**Finding the number of layers that gives MoTe2 (P6_3/mmc) its target band gap**

This memo tracks a search: for MoTe2 (P6_3/mmc), what number of layers brings the band gap to 0.819 eV within 0.020 eV? Each run uses LDA in PySCF. Before these calculations, the structures were relaxed with a different method, rev-vdW-DF2. Keep in mind that the calculations can only be done at 1, 2, 3 and 4 layers.

At 1 layer, the first result is 1.137 eV.

Run one was already at the end of the range, and the value was too high. That leaves one direction to go, so the next run used 2 layers. Result: 0.954 eV.

Right direction, not enough distance. The next run is further on, at 3 layers, and gives 0.827 eV.

The search ends here, since this is within the tolerance. Total: three runs.

To keep things easy to follow, all runs so far are collected below in the order they were done.

```
layers,band gap (eV)
1,1.137
2,0.954
3,0.827
```